### The pressure that gives SiGe (Cm) a chosen lattice parameter b

For SiGe (Cm), the lattice parameter b depends on pressure. The aim is a value of 3.9083 Å, within 0.0010 Å. The calculations are done with PBEsol in GPAW. The settings at which a calculation may be performed are restricted to 0, 0.5, 1 and 1.5 GPa.

The search begins at 0 GPa. There the value is 3.9309 Å. So far the result was too high. It is known that pressure usually shortens the lattice parameters. That pointed to 1 GPa as the next setting. The run gave 3.9155 Å. A straight line through the last two runs reaches the target at about 1.47 GPa. The nearest available setting is 1.5 GPa. It gives 3.9081 Å. This is within the tolerance. The search ends here.